We look for the biaxial strain in the (11-20) plane that gives AlP (wurtzite) a minimum direct gap of 1.89 eV, to within 0.02 eV. Each run is an LDA calculation in FLEUR MaX-R8.1. Structure relaxation was done separately, with r2SCAN. We may pick from -3.6, -2.4, -1.2 and 0 %. No other setting can be run.

First try: 0 %. This gives 2.27 eV. The first run used the setting at one end of the range. Its result was too high. Only settings on one side remain, so −2.4 % comes next. It gives 2.04 eV.

Draw a straight line through the last two results. It hits the target at about −4.0 %. We run the nearest setting, −3.6 %, and get 1.88 eV. It meets the tolerance. In total the search took three runs.